Among 16 crystals that contain silicon, which reaches a band gap of 5.26 eV to within 0.10 eV? Calculations with SIESTA at the LDA+U level, one crystal at a time, decide it. All crystal structures had been relaxed with PBE before these calculations.

Listed below is the mean atomic mass of each candidate, already known:

```
candidate         mean atomic mass (u)
HfSi2GeN4O2 (P1)                  39.5
HfSiO4 (F-43m)                    45.1
Si2SnO6 (C2)                      30.1
HfSi2PbN4O2 (P1)                  53.0
SnSiO4 (F-43m)                    35.1
TiSi2O6 (C2)                      22.2
Si2N2O (Cmc2_1)                   20.0
TiSi2O6 (C222)                    22.2
TiSiCO6 (P2)                      20.4
Si2CO6 (C2)                       18.2
ZrHfSi2N4O2 (P1)                  41.4
HfSi2GeO8 (P2/m)                  36.3
HfTiSi2N4O2 (P1)                  37.1
TiSiO4 (F-43m)                    23.3
Si2GeO6 (C2)                      25.0
SiGeO4 (F-43m)                    27.5
```

Earlier results for crystals that contain silicon show that those with a higher mean atomic mass mostly have a smaller band gap, which guides the choice.

We start with SiGeO4, which gives 3.85 eV. Since the value is too low, we pick Si2CO6 with its lower mean atomic mass (18.2 u) and obtain 5.83 eV. A linear estimate from the last two results points to a mean atomic mass near 20.9 u, so we take TiSiCO6 (20.4 u), the nearest remaining, and get 3.80 eV. The last two results, joined by a straight line, suggest a mean atomic mass of roughly 18.8 u. The remaining candidate nearest to it, Si2N2O at 20.0 u, yields 5.24 eV. That is within tolerance. This crystal is the one looked for, and the search ends.